Using PBEsol in the unnamed plane-wave code, we search for the thickness of a film with (110) faces at which the minimum direct gap of InCuSe2 (I-42d) equals 0.57 eV within 0.04 eV. Keep in mind that runs exist for 4.1, 6.1, 8.2 and 10.2 Å only.

Starting at 4.1 Å, we obtain 1.28 eV. With 8.2 Å, the next run gives 0.66 eV. This is the only direction left, because the first run used the last setting at one end of the range and its value was too high.

That moved toward the target, but not far enough. The next run is further on, at 10.2 Å, and gives 0.54 eV. This is within the tolerance, so the search ends here.